### Finding the share of In replaced by Al that gives GaIn3Se4 (single layer) a target lattice parameter a

The aim was a lattice parameter a of 3.7864 Å for GaIn3Se4 (single layer), to within 0.0100 Å, by adjusting the share of In replaced by Al. The calculations used PBE in GPAW. It should be said that the calculations are restricted to 0, 33.3, 66.7, 83.3 and 100 %.

At 83.3 %, the calculation gives 3.8208 Å.

Too high, but with only one run the direction is unknown. A run at 33.3 % gave 3.9236 Å.

That moved away from the target. Going in the opposite direction, to 100 %, gave 3.7890 Å.

With the result inside the tolerance, the search stops at this point.